The goal is a volume per atom of 13.76 Å³ for ZrFe2 (cubic Laves), within 0.01 Å³. We vary the biaxial strain in the (001) plane and calculate with PBEsol in GPAW. Calculations are available only at -1.5, -1, -0.5 and 0 %.

A first run at 0 % yields 13.90 Å³. The value so far is too high. Since stretching a crystal usually gives it more volume, the next run uses -0.5 %. It gives 13.83 Å³. Drawing a straight line through the last two results points to about -1.00 %. At the nearest setting, -1 %, the result is 13.76 Å³. This is within the tolerance of the target, so the search stops.